# Target mean nearest-neighbour distance for NbW2MoSe8 (Pmm2): search over biaxial strain in the (010) plane

For NbW2MoSe8 (Pmm2), the biaxial strain in the (010) plane is varied until the mean nearest-neighbour distance comes to 2.535 Å within 0.001 Å. Runs use VASP 6.6.1 with PBE+D3(BJ). Each run must use one of the following settings: -2.25, -1.5, -0.75 and 0 %.

At 0 %, the first calculation gives 2.540 Å.

It is known that stretching a crystal usually moves its atoms apart. As the value so far is too high, -0.75 % is chosen next and yields 2.536 Å.

This is within the tolerance, so the search ends.